For CrWMo2N4 (P3m1), the strain along [0001] under uniaxial stress that gives a volume per atom of 9.63 Å³, within 0.01 Å³, is sought with PET-OMat-S calculations in UPET. The search is limited to runs at -4.5, -3, -1.5 and 0 %.

The first run, at −4.5 %, gives 9.49 Å³. So far the result is too low, and stretching a crystal usually gives it more volume. The search therefore moves to −1.5 %: 9.61 Å³.

Not far enough yet. Continuing to 0 % gives 9.68 Å³. No available setting hits 9.63 Å³. The results for the neighbours −1.5 % and 0 % bracket it without either falling within tolerance. The best is −1.5 % at 9.61 Å³. Linear interpolation estimates about −1.1 %.